At which thickness of a film with (11-20) faces does the ionisation energy of In4AsP3 (P3m1) reach 5.96 eV, within 0.02 eV? I answer this question with calculations using HSE06 in the unnamed code. The available data are limited to the settings 4.2, 6.3, 8.4 and 10.5 Å.

At 6.3 Å, the starting point, the result is 5.81 eV. As the value is too low and its dependence on the setting is not yet known, I made a second run at 10.5 Å. It gives 5.61 eV. The last step went the wrong way, so I turned to 4.2 Å, on the other side. This gives 5.96 eV. The result falls within the tolerance, and three runs were enough to reach it.